# Screening films that contain sulfur for a chosen ionisation energy

We have 9 films that contain sulfur, and we want the one whose ionisation energy comes to 5.34 eV, give or take 0.04 eV. Each candidate gets its own LDA calculation in VASP. We start from what earlier calculations tell us about the band gap of each candidate:

| candidate | crystal structure | film | band gap (eV) |
|---|---|---|---|
| ZnS(10-10) | P6_3mc | 10.8 Å | 0.987 |
| MgZn3CdS5(11-20) | R3m | 7.7 Å | 2.437 |
| Pb5SeS4(110) | I4/mmm | 11.8 Å | 0.862 |
| ZrSnS4(110) | Imma | 5.1 Å | 0.879 |
| Zn2GeS4(101) | I-42m | 14.0 Å | 2.413 |
| ZnCdHgS3(010) | Imm2 | 5.9 Å | 1.320 |
| CdHgTeS(11-20) | P3m1 | 8.7 Å | 1.022 |
| NaLuS2(11-20) | R-3m | 3.8 Å | 2.985 |
| Hg2TeS(11-20) | R3m | 6.5 Å | 0.717 |

Earlier results give a useful rule for films that contain sulfur: where the band gap is larger, the ionisation energy is mostly higher as well. We let this guide the choice.

Our first choice is MgZn3CdS5(11-20), and we get 6.33 eV. The result exceeds the target, so a smaller band gap is needed. CdHgTeS(11-20) has 1.022 eV and gives 5.64 eV. Too high. Hg2TeS(11-20), whose band gap is 0.717 eV, is smaller in band gap and gives 5.32 eV. That settles it: this is the crystal we were looking for, found after three runs.